At which thickness of a film with (010) faces does the electron affinity of MgCd2HgSe4 (Cm) reach 4.16 eV, within 0.03 eV? Calculations with PBEsol in GPAW answer this. The possible settings are 4.3, 6.4, 8.6 and 10.7 Å, and no others.

The run at 4.3 Å comes first and gives 3.89 eV. Since the first run was already at an end of the range and came out too low, all remaining settings lie on one side. 6.4 Å is next and gives 4.15 eV. That matches 4.16 eV within tolerance, so the search stops here, after two runs.